Search for a specific formation energy among crystals of space group P6_322

Among 8 crystals of space group P6_322, I looked for one with a formation energy of −1.575 eV/atom (within 0.040 eV/atom), calculating candidates one by one with PET-OMAD-S in UPET. Below, the candidates are listed with their mean atomic mass, known in advance.

```
candidate  mean atomic mass (u)
Al5Mo                        38
Hf3CN2                       96
Nb3C2N                       53
ZrMo2N3                      54
Nb3CN2                       53
NbAl5                        38
Al5W                         53
TaAl5                        53
```

The choice of the next candidate is guided by earlier results for crystals of space group P6_322, in which a higher mean atomic mass mostly coincided with a lower formation energy.

The first candidate is Nb3CN2, with a calculated formation energy of −1.113 eV/atom. That is too high, so the next candidate should have a higher mean atomic mass: ZrMo2N3, at 54 u. It gave −0.945 eV/atom. The rule of thumb failed for ZrMo2N3, whose result lies further from the target. Clearly the mean atomic mass is not the only influence. Since the result is above the target, I chose a crystal with a higher mean atomic mass, namely Hf3CN2 (96 u), which gave −1.557 eV/atom. With this result, the crystal sought has been found, after three runs.